For 13 crystals of three elements, the aim was to find one with a band gap of 2.09 eV, within 0.10 eV. The band gap was obtained one candidate at a time, with r2SCAN in GPAW.

The table below gives the formation energy for each candidate, as obtained in earlier calculations.

| candidate | structure | formation energy (eV/atom) |
|---|---|---|
| MgHfO3 | R3c | -3.4344 |
| Cd3PbS4 | Pm-3m | -0.6623 |
| NbIr6Mo | P-6m2 | -0.5189 |
| NaAgSe | I4/mmm | -0.6516 |
| K4ZnAs2 | C222_1 | -0.5823 |
| TiWSi4 | Amm2 | -0.1676 |
| CaZnO2 | I4_1/amd | -2.3253 |
| K2SnBr6 | P4/mnc | -1.4918 |
| Ga4As3P | P-43m | -0.4647 |
| Ti4CN3 | Cmmm | -1.7265 |
| CaIn2C2 | P2/m | 0.7379 |
| In2AsP | Imma | -0.1248 |
| ScIn2N3 | P3m1 | -0.6913 |

Earlier results for crystals of three elements show that those with a higher formation energy mostly have a smaller band gap, and this was used to guide the choice of candidates.

The first candidate taken was NaAgSe, and its band gap came out as 1.89 eV.

To bring the result up, ScIn2N3 was taken next, as its formation energy of -0.6913 eV/atom is lower. It gave 0.99 eV.

The rule of thumb did not hold for ScIn2N3: its result lies further from the target. So more than the formation energy counts, and further candidates were calculated. To bring the result up, K2SnBr6 was taken next, as its formation energy of -1.4918 eV/atom is lower. It gave 2.02 eV.

This crystal is therefore the one that was looked for, and the search was ended there.